**Selecting from crystals of space group Amm2 by minimum direct gap**

SCAN calculations in GPAW 26.7.0, one candidate at a time, are used to find which of 10 crystals of space group Amm2 reaches a minimum direct gap of 1.3 eV within 0.1 eV. Structures were relaxed beforehand with r2SCAN. Known values of mean atomic mass for all candidates are given below.

| candidate | mean atomic mass (u) |
|---|---|
| Ga8As5P3 | 64.1 |
| KScSn2O6 | 41.7 |
| BaZr2PbO6 | 62.3 |
| ZrSnPb2O6 | 72.0 |
| Ta3VO10 | 53.8 |
| Ta3VSe10 | 98.8 |
| In8As5P3 | 86.6 |
| Hf3TiO8 | 59.3 |
| Ta3VS10 | 65.3 |
| Al8As5P3 | 42.7 |

Guided by earlier results, in which crystals of space group Amm2 with a higher mean atomic mass mostly show a smaller minimum direct gap, the search proceeds accordingly.

First, Al8As5P3 is calculated: 1.7 eV. The value is too high. Ta3VO10, with a higher mean atomic mass (53.8 u), gives 2.4 eV. The result of Ta3VO10 moved away from the target, against the rule of thumb, so the mean atomic mass is not all that counts. The search continues. Since the value lies above the target, we turn to Ta3VS10, whose mean atomic mass is higher at 65.3 u. It gives 0.6 eV. Too low. A lower mean atomic mass is needed, so Hf3TiO8 (mean atomic mass 59.3 u) is calculated, giving 3.4 eV. The linear estimate is a mean atomic mass of about 63.8 u. Ga8As5P3, whose mean atomic mass is 64.1 u, comes nearest and gives 1.3 eV. With this result, the crystal matching 1.3 eV is found.